Runs with spline MEAM in LAMMPS 22 Jul 2025 search for the pressure that brings the change in volume per atom of Si (diamond) to -7.491 %, within 0.300 %. The available settings are 1.5, 3, 4.5 and 6 GPa, and nothing in between can be run.

A first calculation at 1.5 GPa returns -1.693 %.

Already at an end of the range, the first run gave a value that is too high. That leaves settings on one side only. Next is 3 GPa, which gives -3.494 %.

A straight line through the last two runs reaches the target near 6.3 GPa. The nearest available setting is 6 GPa, which gives -7.401 %.

This lies within the tolerance. Done in three runs.